Which of 11 crystals of space group Cm has a longitudinal speed of sound of 8.189 km/s, within 0.200 km/s? To answer this, the longitudinal speed of sound is computed with PBE, using the unnamed code, for one candidate at a time. The table lists each candidate together with its mean atomic mass, which is already known.

| candidate | mean atomic mass (u) |
|---|---|
| Sn4Te2SeS5 | 80.8 |
| YInB2N4 | 35.2 |
| Al6SbAs3P2 | 47.5 |
| Al2AsP | 40.0 |
| Y2SiGeO7 | 35.5 |
| Ga2AsP | 61.3 |
| Ag4GeCS6 | 59.0 |
| Cd3TeSeS | 96.0 |
| Ti3VO8 | 26.9 |
| Al3InO6 | 29.2 |
| AlGa2InSb4 | 96.0 |

In earlier results for crystals of space group Cm, those with a higher mean atomic mass mostly had a lower longitudinal speed of sound. The search relies on this trend when choosing candidates. The calculation for Al6SbAs3P2, the first candidate, gives 5.960 km/s. Because the last result is too low, the search moves to a crystal with a lower mean atomic mass, namely Ti3VO8 (26.9 u). The result is 8.160 km/s. Since this result is within the tolerance of the target value, the search among the candidates is complete.